### Selecting from crystals of four elements a crystal with a required formation energy

The target is a formation energy of −0.66 eV/atom, within 0.10 eV/atom, among 12 crystals of four elements. Calculations with PBEsol in VASP were done for one candidate at a time. Earlier calculations give the mean nearest-neighbour distance for every candidate, as shown in the following table.

```
candidate,mean nearest-neighbour distance (Å)
Na2SrCdSb2 (Pmc2_1),3.071
Zn3Cd2Se2S3 (R3m),2.399
NiCu4Au3Sn4 (Amm2),2.595
ZrHf2TiO8 (P-42m),1.989
CaCu2GeTe4 (Ama2),2.622
Y2VPO8 (I-4m2),1.741
Al5InAsN5 (P3m1),1.942
AlGaMo4C2 (P-6m2),2.266
BaSrCu2O4 (P-1),2.039
W2MoSi3Ge3 (I4mm),2.613
Cu3Ag3SnSb (Pmm2),2.752
CaZn2CdO4 (P3m1),2.045
```

Among crystals of four elements, previous results show that the formation energy is mostly higher where the mean nearest-neighbour distance is larger, so the choice was guided by the mean nearest-neighbour distance.

First, ZrHf2TiO8 was calculated, and the result is −3.50 eV/atom. The value is below the target, so the next candidate has a larger mean nearest-neighbour distance. This is Na2SrCdSb2 (3.071 Å), which gives −0.61 eV/atom. This is within the tolerance, so this crystal is the one that was being looked for.